We sought the strain along [0001] under uniaxial stress at which the mean nearest-neighbour distance of CoNiSi4 (R-3m) reached 2.2891 Å to within 0.0009 Å, using PET-OMAD-S calculations in UPET 0.3.1. The search was limited to the settings for which runs were possible, namely -1.5, -0.75, 0, +0.75 and +1.5 %.

The first run, at -1.5 %, gave 2.2821 Å. The result so far was too low. It is known that stretching a crystal usually moves its atoms apart, so 0 % was chosen next and gave 2.2913 Å. The target lay between the results at -1.5 % and 0 %, so the next run was at -0.75 %, between them. It gave 2.2866 Å. No setting met the tolerance. The target of 2.2891 Å lay between the results for -0.75 % and 0 %, which are neighbouring settings, but neither was close enough. The closest was 0 %, at 2.2913 Å, and a straight line between the two results reached the target at about -0.35 %.